For MgSiN2 (I-42d), the thickness of a film with (110) faces is sought at which the electron affinity amounts to 2.557 eV, with a tolerance of 0.020 eV. Calculations with HSE06@PBE in GPAW serve to find it. Relaxation of the crystal structures had been carried out with PBE before the present calculations were made. The settings open to calculation are restricted to 4.9, 6.5, 8.2 and 9.8 Å.

A first calculation is made at 4.9 Å, giving 2.701 eV. A value that is too high was obtained in the first run, which used the end point of the range of settings. The remaining settings all lie on one side of it, and 8.2 Å is taken next. It gives 2.458 eV. As the target lies between the results for 4.9 Å and 8.2 Å, the setting 6.5 Å is taken in between, where 2.553 eV is obtained. The tolerance is thereby met, and no further runs are needed.

For reference, the runs are summarised below in the sequence in which they were made.

```
thickness (Å),electron affinity (eV)
4.9,2.701
8.2,2.458
6.5,2.553
```